**Volume per atom of BP (wurtzite) as a function of pressure**

The target is a volume per atom of 11.57 Å³ for BP (wurtzite), with a tolerance of 0.02 Å³. The setting varied is pressure, and each point is calculated with GFN1-xTB in tblite 0.8.0. Runs are restricted to 0, 1.5, 3 and 6 GPa, with no intermediate settings possible.

The first run, at 3 GPa, gives 11.77 Å³.

The current value is too high. It is known that pressure lowers the volume per atom. Accordingly, 6 GPa comes next and yields 11.58 Å³.

The tolerance is met, and the search concludes.